For PbSO3 (P2_1/m), the question was at which strain along [001] under uniaxial stress its minimum direct gap would equal 3.238 eV, within 0.004 eV. It was answered with PBEsol calculations run in Quantum ESPRESSO. The calculations could be set up only at the following settings: -2, -1, 0, +1 and +2 %.

At +2 %, the first result was 3.220 eV.
The value from the first run, made at the edge of the available settings, was too low. This left settings on one side only. 0 % came next and gave 3.258 eV.
From the last two runs, a linear estimate placed the target near +1.1 %. The closest setting that could be used was +1 %, where the value was 3.237 eV.
That value was close enough to 3.238 eV, and the search stopped there, having taken three runs.

All runs described above are listed below in the order in which they were carried out.

```
strain (%),minimum direct gap (eV)
2,3.220
0,3.258
1,3.237
```